**Minimum direct gap of ZrSiGe2O8 (Cmmm) as a function of biaxial strain in the (001) plane**

For ZrSiGe2O8 (Cmmm), the biaxial strain in the (001) plane is varied until the minimum direct gap is within 0.01 eV of 4.43 eV. The runs use GLLB-SC in GPAW 26.7.0. Geometries come from a prior relaxation with PBEsol. Results can be obtained for -1.6, -0.8, 0, +0.8 and +1.6 %, and for no setting in between or beyond.

At +0.8 %, the first calculation gives 4.33 eV. Since the result is too low and the direction of change is unknown from one point, a run at +1.6 % is added. It yields 4.29 eV. Since the last step moved the value away from the target, the next setting is 0 %, on the opposite side. The result is 4.38 eV. A straight line through the last two runs reaches the target at about -0.89 %. The nearest available setting is -0.8 %, which gives 4.43 eV. With this result the target of 4.43 eV is met within the tolerance, after four runs in total.